Which pressure gives Al6CuRu2 (C2/m) a volume per atom of 13.073 Å³? A deviation of up to 0.040 Å³ is accepted. The volume per atom is calculated with PBEsol in SIESTA 5.4.2. Calculations can be done for 0, 2.5, 5 and 10 GPa and for no other setting.

We start at 5 GPa and get 13.427 Å³.

The value so far is too high. Since pressure lowers the volume per atom, the next setting is 10 GPa. It gives 13.075 Å³. This is within the tolerance. The search ends.